### Finding a crystal with a given c/a ratio among crystals of space group P4/nmm

The target is a c/a ratio of 2.241, with a tolerance of 0.030. There are 9 crystals of space group P4/nmm to choose from. We calculate them one at a time, with PBEsol in the unnamed plane-wave code. Before starting, look at the mean atomic mass. The table gives it for all candidates.

| candidate | mean atomic mass (u) |
|---|---|
| LiFeP | 31 |
| Fe2As | 62 |
| BiOF | 81 |
| LaZnSbO | 86 |
| CuBiTeO | 104 |
| LiFeAs | 46 |
| Mg2Si | 26 |
| YOF | 41 |
| Co2Si | 49 |

Earlier work on crystals of space group P4/nmm gives us a hint. If the mean atomic mass is higher, the c/a ratio is mostly larger as well. We follow this hint when choosing.

The first candidate is BiOF. Its c/a ratio comes out as 1.649.

This falls short of the target. Next we look for a higher mean atomic mass. We take CuBiTeO, whose mean atomic mass is 104 u. It yields 2.383.

The result is above what we want. We turn to LaZnSbO, which has a lower mean atomic mass of 86 u. Its calculation gives 2.250.

We are done. LaZnSbO gives 2.250, close enough to 2.241. In total we needed three runs.